Which of the crystals that contain indium reaches a given longitudinal speed of sound

We calculate the longitudinal speed of sound of 10 crystals that contain indium one by one with SevenNet-0 in SevenNet 0.13.0 until one reaches 5.7 km/s within 0.2 km/s.

Previous calculations already determine the mean nearest-neighbour distance for every candidate, which the table summarises.

| candidate | mean nearest-neighbour distance (Å) |
|---|---|
| CaInAsO (P6_3mc) | 2.31 |
| In2CS (R3m) | 2.28 |
| ScInSi2O7 (C2) | 1.73 |
| In2Os2O7 (Fd-3m) | 2.05 |
| KInIr (half-Heusler) | 2.95 |
| Sr3CaIn2Pd4 (P1) | 2.92 |
| In4SbAsP2 (P-42m) | 2.65 |
| Al3InO6 (R3) | 1.91 |
| In5As2P3 (I-4m2) | 2.60 |
| AlGaInN3 (P3m1) | 1.97 |

For crystals that contain indium, earlier results link a larger mean nearest-neighbour distance to a mostly lower longitudinal speed of sound, and the search relies on this link.

Our first calculation, for ScInSi2O7, gives a longitudinal speed of sound of 7.5 km/s. The value exceeds the target, so we move to In2CS, whose mean nearest-neighbour distance of 2.28 Å is larger. It gives 4.5 km/s. A linear estimate from the last two results places the target near a mean nearest-neighbour distance of 2.06 Å. The nearest remaining candidate is In2Os2O7 (2.05 Å), which yields 5.4 km/s. A straight line through the last two results crosses the target at a mean nearest-neighbour distance near 1.97 Å. We therefore calculate AlGaInN3, whose mean nearest-neighbour distance of 1.97 Å is closest, and get 6.9 km/s. None of the untried candidates has a mean nearest-neighbour distance between 1.97 Å and 2.05 Å, the range in which the results so far and the search rule place the wanted crystal. The search therefore ends after four runs without finding it. The closest value belongs to In2Os2O7, at 5.4 km/s.